The aim of this experiment is to find the thickness of a film with (001) faces at which GeO2 (P4_12_12) has a mean nearest-neighbour distance of 1.7349 Å, with a tolerance of 0.0010 Å. The runs use PBE in Quantum ESPRESSO. Calculations are available only at the following settings: 5.5, 7.3, 9.1 and 11 Å.

The first run, at 5.5 Å, gives 1.7144 Å. At the outer end of the range, the first run fell short of the target. This leaves one direction open, and the protocol continues with 7.3 Å. The value obtained there is 1.7270 Å.

The value moved toward the target but did not reach it. Going further, to 9.1 Å, gives 1.7351 Å. This value satisfies the tolerance, so the protocol stops at this point.

The following table gathers the runs described so far, listed in the sequence in which they were performed.

```
thickness (Å)  mean nearest-neighbour distance (Å)
5.5                                         1.7144
7.3                                         1.7270
9.1                                         1.7351
```